## Matching a set longitudinal speed of sound among crystals of space group P-3m1 that contain sulfur

The task is to find, among 9 crystals of space group P-3m1 that contain sulfur, one whose longitudinal speed of sound is 4.44 km/s within 0.07 km/s. Calculations use PET-MAD-S 1.6 in UPET 0.3.1, one crystal at a time. Known volume per atom of the candidates, from earlier calculations, is listed below.

\begin{tabular}{lr}
\hline
candidate & volume per atom (Å³) \\
\hline
Ge3SeS2 & 20.73 \\
Pb3SeS2 & 27.67 \\
Cd2PbSe2S & 23.98 \\
GeSn2S3 & 23.07 \\
Sn3SeS2 & 25.60 \\
P3Se2S & 18.01 \\
Pb3Se2S & 28.61 \\
Ge2PbS3 & 22.22 \\
KTiS2 & 20.55 \\
\hline
\end{tabular}

The choice is guided by earlier results for crystals of space group P-3m1 that contain sulfur: where the volume per atom is larger, the longitudinal speed of sound is mostly lower.

Calculated first, P3Se2S has a longitudinal speed of sound of 5.14 km/s. That is too high, so a crystal with a larger volume per atom is next: Ge3SeS2, at 20.73 Å³. It gives 4.67 km/s. The last two results, on a straight line, call for a volume per atom near 22.06 Å³. Ge2PbS3 comes closest with 22.22 Å³ and gives 4.42 km/s. This is the crystal that was sought, and the search ends.